Here the task is to tune the pressure until the lattice parameter a of ZnNiCu2 (P4/mmm) is 3.46 Å, within 0.01 Å. The runs are done with PET-OMAD-S in UPET. You can only run the calculation at the following settings: 0, 4, 8 and 12 GPa.

The first run, at 0 GPa, gives 3.54 Å. We move to 8 GPa, since the value so far is too high and pressure usually shortens the lattice parameters. This run gives 3.48 Å. From a straight line through the last two points, the target should lie near 10.7 GPa. The closest setting we can use is 12 GPa, and there the result is 3.46 Å. That is close enough to the target of 3.46 Å, and we stop after three runs.

For reference, the following table collects every run from this section in the order they were done.

| pressure (GPa) | a (Å) |
|---|---|
| 0 | 3.54 |
| 8 | 3.48 |
| 12 | 3.46 |